### Search for a target effective electron mass among crystals with the cubic perovskite structure

The effective electron mass of 11 crystals with the cubic perovskite structure is calculated one candidate at a time, with PBEsol in the unnamed plane-wave code, until one comes within 0.010 mₑ of 0.198 mₑ.

The table below lists the band gap of each candidate as obtained in earlier calculations.

| candidate | band gap (eV) |
|---|---|
| CsCdF3 | 3.23 |
| HfSnO3 | 1.69 |
| LuAlO3 | 3.02 |
| CsSrF3 | 6.30 |
| ScAlO3 | 1.45 |
| HfPbO3 | 2.37 |
| CaGeO3 | 0.87 |
| CaSnO3 | 1.71 |
| BaSnO3 | 0.86 |
| KTaO3 | 2.14 |
| CsSrCl3 | 4.99 |

For crystals with the cubic perovskite structure, a larger band gap has in earlier results usually been accompanied by a larger effective electron mass. The next candidate was selected accordingly.

For the first candidate, LuAlO3, the effective electron mass comes out as 0.435 mₑ. The result lies above the target, so BaSnO3, whose band gap is smaller at 0.86 eV, is calculated next. It yields 0.159 mₑ. The straight line through the two latest results indicates a band gap of about 1.17 eV. Among those left, ScAlO3, at 1.45 eV, is nearest. It yields 0.592 mₑ. From the last two results, a linear estimate gives a band gap of roughly 0.91 eV. The nearest remaining candidate, CaGeO3, has 0.87 eV and gives 0.203 mₑ. Its value lies within the tolerance, and it is thus the crystal sought.